At which pressure does the band gap of Ca2LiLaTi4O12 (I4/mmm) hit 2.476 eV, within 0.006 eV? We find out by running PBE+U calculations in SIESTA 5.4.2. The crystal structures had been relaxed beforehand with LDA. We can run the calculations at 0, 4, 8 and 16 GPa and at no other settings.

We start at 0 GPa and get 2.413 eV. The starting run used an end-of-range setting, and the result undershot. Only one side is left to try, so 8 GPa comes next, with a result of 2.476 eV. That is inside the tolerance, so the search stops here after two runs.